The search determines the biaxial strain in the (001) plane at which the density of Ta2O5 (Cmmm) reaches 6.93 g/cm³ to within 0.04 g/cm³, using PBE calculations in VASP. Results are available solely for 0, +1.5, +3 and +4.5 %.

The search starts at +3 %, with 7.01 g/cm³. The value so far is too high. Since stretching a crystal usually lowers its density, the next run uses +4.5 %, which gives 6.82 g/cm³. No available setting reaches the target of 6.93 g/cm³. The neighbouring settings +3 % and +4.5 % give results on either side of it, but neither lies within the tolerance. The closest is +3 %, with 7.01 g/cm³, and a straight line between the two results reaches the target at about +3.6 %.